To identify which of 10 crystals that contain titanium has an effective electron mass of 0.830 mₑ within 0.030 mₑ, we calculate the candidates one at a time with PBEsol in GPAW. The calculations start from structures relaxed with r2SCAN. Earlier calculations provide the minimum direct gap for every candidate, as the following table shows.

| candidate | minimum direct gap (eV) |
|---|---|
| BaCaTi2O6 (P4/mmm) | 2.068 |
| TiSnS4 (I-4) | 1.147 |
| TiSiO4 (P-3m1) | 3.283 |
| TiO2 (P6_222) | 3.337 |
| TiCdCu2Se4 (I-42m) | 0.581 |
| BaTiS3 (P3m1) | 0.794 |
| TiRhAs (half-Heusler) | 1.687 |
| Ti5SiN8 (F-43m) | 0.362 |
| Mg3Ti2ZnSi2O12 (P1) | 3.476 |
| SrTiAl2O6 (P4/mmm) | 0.881 |

The choice follows a trend from earlier results for crystals that contain titanium: those with a larger minimum direct gap mostly show a larger effective electron mass.

We start with Mg3Ti2ZnSi2O12, whose effective electron mass comes out at 3.466 mₑ. The value exceeds the target, and we choose Ti5SiN8, whose minimum direct gap is smaller at 0.362 eV. It gives 0.238 mₑ. The last two results place the target at a minimum direct gap of about 0.933 eV on a straight line. Nearest among the remaining crystals is SrTiAl2O6 (0.881 eV), which gave 0.881 mₑ. A linear estimate from the last two points suggests a minimum direct gap near 0.840 eV. The closest remaining candidate is BaTiS3, at 0.794 eV, giving 0.825 mₑ. This crystal is the one sought, and the search ends.